From a set of 12 crystals of space group Pmn2_1 that contain selenium, a crystal with a formation energy of -0.203 eV/atom, within 0.020 eV/atom, is to be found by successive PET-MAD-S 1.6+D3(BJ) calculations with UPET. For each candidate, the volume per atom obtained in earlier calculations is summarised in the table below.

```
candidate  volume per atom (Å³)
WMoSe3S                   20.08
Mo2SeS3                   18.61
As2SeSI2                  28.29
Cd2SeS                    26.58
Al2SeS                    24.10
Sb2SeSI2                  31.01
In2SeS                    25.24
Sb4Te3Se3                 30.57
WMoTe2Se2                 23.28
Mo2Se3S                   20.07
MoTeSe                    23.95
In4Se3S                   28.65
```

The choice of candidates is guided by earlier results for crystals of space group Pmn2_1 that contain selenium, in which those with a larger volume per atom mostly show a higher formation energy. For MoTeSe, chosen as the starting candidate, the formation energy is found to be -0.450 eV/atom. Since this result is too low, a crystal with a larger volume per atom is selected next: As2SeSI2, with 28.29 Å³, which gives -0.318 eV/atom. The value falls short of the target, so a candidate with a larger volume per atom is chosen. For Sb4Te3Se3 (30.57 Å³), -0.191 eV/atom is obtained. This result is within the tolerance, so this crystal was identified as the one sought.